**Finding a crystal with a chosen band gap among crystals of three elements**

Our task is to find, among 12 crystals of three elements, a crystal with a band gap of 0.5 eV, within 0.1 eV. Each candidate gets its own SCAN calculation in GPAW 26.7.0. The geometry comes from another method: we relax each crystal structure with r2SCAN before computing anything else.

Here is the mean atomic mass for all the candidates, known before we begin:

| candidate | mean atomic mass (u) |
|---|---|
| Si5Ge6Pb (P3m1) | 65.3 |
| W3Si4Ge2 (C2/m) | 89.9 |
| Na2PtH6 (Fm-3m) | 27.5 |
| HfPt3Si4 (Pm) | 109.5 |
| LiScS2 (P3m1) | 29.0 |
| LaTaO4 (Cmmm) | 64.0 |
| K2PtCl6 (Fm-3m) | 54.0 |
| SrBi2O6 (P-31m) | 66.8 |
| GaCuSe2 (I-42d) | 72.8 |
| SnPbSe2 (P4/mmm) | 121.0 |
| B3Sb2As (Imm2) | 58.5 |
| LuPdBi (half-Heusler) | 163.5 |

For crystals of three elements, earlier results tell us something useful: when the mean atomic mass is higher, the band gap is mostly smaller. So we let the mean atomic mass steer the search. The first candidate is LuPdBi, which gives 0.0 eV. That lands too low. We choose HfPt3Si4, which has a lower mean atomic mass of 109.5 u, and get 0.0 eV. Since we're below the target, we try W3Si4Ge2, with its lower mean atomic mass of 89.9 u. It gives 0.0 eV. Too low. We move to a lower mean atomic mass and take GaCuSe2, whose mean atomic mass is 72.8 u. It gives 0.5 eV. That matches what we want, so this crystal is our answer.